To find which of 8 crystals that contain magnesium has a bulk modulus of 148.3 GPa within 5.0 GPa, I calculated the candidates one by one with PBEsol in VASP. Earlier calculations provide the formation energy for each candidate, as listed in the following table.

```
candidate            structure  formation energy (eV/atom)
BaMgGa                  P4/nmm                     −0.3300
MgSnPbSe3                 P3m1                     −0.7091
MgTiO3        cubic perovskite                     −2.6295
CaMg2AsP                  P3m1                     −0.9539
Mg3ZnSe4                    Cm                     −1.0680
MgFeO2                  P4/mmm                     −1.6693
Mg3ZnO4                  Pm-3m                     −2.4695
Mg2ZnHgTe3Se                Pm                     −0.5581
```

I picked the next candidate using a trend seen in earlier results for crystals that contain magnesium, where those with a higher formation energy mostly have a lower bulk modulus.

1. Starting with MgSnPbSe3, I obtain 57.6 GPa.
2. Because this is too low, I picked Mg3ZnO4 next, with a lower formation energy (−2.4695 eV/atom). The calculation yields 167.8 GPa.
3. To bring the result down, I turned to MgFeO2, which has a higher formation energy of −1.6693 eV/atom. Its result is 146.6 GPa.

That is within the tolerance of the target, and I stopped the search at this crystal.